I sought, among 13 crystals of space group R3m, a crystal with a minimum direct gap of 1.422 eV within 0.100 eV. The minimum direct gap was computed with PBEsol in FLEUR, one candidate at a time. The atomic positions and cell shapes are those obtained by an earlier relaxation with PBE.

The candidates and their known mean atomic masses are as follows.

| candidate | mean atomic mass (u) |
|---|---|
| Lu2ScInN4 | 70.72 |
| Al2O3 | 20.39 |
| Zn2TeSe | 84.33 |
| MgGa2O4 | 32.54 |
| ZnCdTe2 | 108.25 |
| TiSnPb2O6 | 67.70 |
| B2PN | 16.65 |
| CuSbSO | 58.34 |
| GeTe | 100.11 |
| ScAlBi2 | 122.47 |
| ScBiO3 | 60.39 |
| ScAlN2 | 24.99 |
| MgZn4O5 | 36.58 |

Earlier results for crystals of space group R3m show that those with a higher mean atomic mass mostly have a smaller minimum direct gap. I use this to guide the choice of the next candidate.

For ZnCdTe2, the first candidate, I obtain 0.530 eV. Since the value falls short of the target, the next candidate should have a lower mean atomic mass. I chose Zn2TeSe (84.33 u) and obtained 0.387 eV. With Zn2TeSe the value went the wrong way, against the expected tendency. Clearly the mean atomic mass does not settle the matter alone, and the search goes on. Since the value falls short of the target, the next candidate should have a lower mean atomic mass. I chose CuSbSO (58.34 u) and obtained 1.369 eV. The search is over: this is the crystal that meets the target of 1.422 eV.